Which pressure gives Sr2ZrTiO6 (P4/mmm) the wanted mean nearest-neighbour distance

Question: at which pressure does the mean nearest-neighbour distance of Sr2ZrTiO6 (P4/mmm) reach 2.1353 Å, within 0.0010 Å? Answered by calculations with rigid-ion Morse in LAMMPS 22 Jul 2025. Runs can be set up at 0, 1.5, 3 and 6 GPa. Intermediate settings are not possible.

Starting at 0 GPa, the result is 2.1475 Å.

Value too high at this point. Because pressure usually brings the atoms closer together, the correction points toward 3 GPa. Run at 3 GPa: 2.1358 Å.

That meets the target 2.1353 Å within tolerance. Search stopped after two runs.